# Crystals that contain niobium: screening by volume per atom

This entry searches 16 crystals that contain niobium for a volume per atom of 16.33 Å³ within 0.40 Å³. Each candidate is calculated in turn with r2SCAN+rVV10 in the unnamed plane-wave code. Candidates listed with their known mean atomic mass:

| candidate | mean atomic mass (u) |
|---|---|
| Li2TaNbO6 (C2) | 38 |
| Li2TaNbO6 (C2/c) | 38 |
| LiNbO3 (R-3) | 30 |
| Hf2Nb2CN3 (P4mm) | 75 |
| HfNbV2N4 (P3m1) | 54 |
| NbS2 (Cmcm) | 52 |
| RbKNb2O6 (P4/mmm) | 41 |
| Hf3NbS8 (P-3m1) | 74 |
| KNaTaNbO6 (R3) | 43 |
| Sr3Nb2CdO9 (P-3m1) | 47 |
| Sc2TaNbO8 (I-4) | 41 |
| NbW2MoTe8 (P-6m2) | 131 |
| Nb3Ni (Pm-3n) | 84 |
| Nb4Cu2O11 (C2/m) | 40 |
| NbSeS (P3m1) | 68 |
| Ti2NbSe2S4 (P3m1) | 53 |

Among crystals that contain niobium, a higher mean atomic mass has mostly gone with a larger volume per atom in earlier results. The choice of the next candidate relies on this, within crystals that contain niobium only.

1. A first calculation for NbW2MoTe8 yields 26.08 Å³.
2. Above target, so a lower mean atomic mass is needed. Hf2Nb2CN3, at 75 u, gives 11.31 Å³.
3. By linear estimate from the last two results, the target lies near a mean atomic mass of 94 u. The closest remaining candidate, Nb3Ni at 84 u, gives 16.16 Å³.

This crystal is the one that was looked for. No further candidates are checked.